Dependence of the density of C (P6_3/mmc) on biaxial strain in the (0001) plane

At which biaxial strain in the (0001) plane does the density of C (P6_3/mmc) reach 3.432 g/cm³, within 0.008 g/cm³? PBE calculations in VASP are used to find out. Runs are available only at -0.8, 0, +0.8 and +1.6 %.

The first run, at +1.6 %, gives 3.380 g/cm³. The last result is too low. Given that stretching a crystal usually lowers its density, the search continues with +0.8 %. The result there is 3.434 g/cm³. The value falls inside the tolerance, and the search ends here. Interpolation gives about +0.830 % as the setting for exactly 3.432 g/cm³.